Problem: at which pressure does the band gap of Na2Li2SeO (R3m) reach 4.373 eV, within 0.020 eV? We answer this with calculations using GLLB-SC in GPAW. The crystal structures were relaxed beforehand with PBEsol. Only the settings 0, 3, 6 and 12 GPa are available for the calculations.

Start with a run at 0 GPa. This gives 4.192 eV. A first result below the target at the outermost setting leaves only one direction open. The search therefore turns to 3 GPa and finds 4.306 eV. The linear estimate is 4.8 GPa. Of the available settings, 6 GPa is nearest. It yields 4.418 eV. No available setting meets the tolerance. The target 4.373 eV falls between the results for 3 GPa and 6 GPa, which are neighbours. We report 6 GPa as the closest, giving 4.418 eV. Linear interpolation puts the target near 4.8 GPa.